I wanted the share of Ge replaced by Bi at which SiGe (Cm) has a distance to the site's neighbours of 2.547 Å, to within 0.050 Å. To find it, I ran PBEsol in the unnamed code. The only settings available for runs are 0, 5.56, 8.33 and 16.67 %.

I began with 16.67 % and got 2.678 Å. The next run uses 5.56 % and gives 2.667 Å. I chose it because the first run, made at the extreme setting, gave a result that was too high, so only settings on one side were left.

I kept going the same way, to 0 %, and got 2.407 Å. The search ends without a match. The target of 2.547 Å lies between the results for 0 % and 5.56 %, which are neighbouring settings, but neither is within the tolerance. The closest is 5.56 %, with 2.667 Å. A straight line between the two results reaches the target at about 3.0 %.